This page follows a search among 12 crystals with the rock-salt structure for a minimum direct gap of 2.72 eV, within 0.10 eV. Each candidate gets its own r2SCAN calculation in VASP. The table lists the mean atomic mass of each candidate, which is already known.

| candidate | mean atomic mass (u) |
|---|---|
| SrO | 51.81 |
| TlCl | 119.91 |
| NaCl | 29.22 |
| KF | 29.05 |
| AgBr | 93.89 |
| TlBr | 142.14 |
| NaBr | 51.45 |
| LiI | 66.92 |
| GaN | 41.87 |
| CsCl | 84.18 |
| InI | 120.86 |
| MgTe | 75.95 |

The choice of candidates follows earlier results for crystals with the rock-salt structure, in which those with a higher mean atomic mass mostly show a smaller minimum direct gap.

We start with NaCl, which gives 6.04 eV.

Since the value is too high, we try AgBr, which has a higher mean atomic mass (93.89 u). It gives 3.18 eV.

The result is too high. Next comes TlCl, whose mean atomic mass is higher at 119.91 u, and it yields 2.72 eV.

This crystal matches the target of 2.72 eV, and the search ends.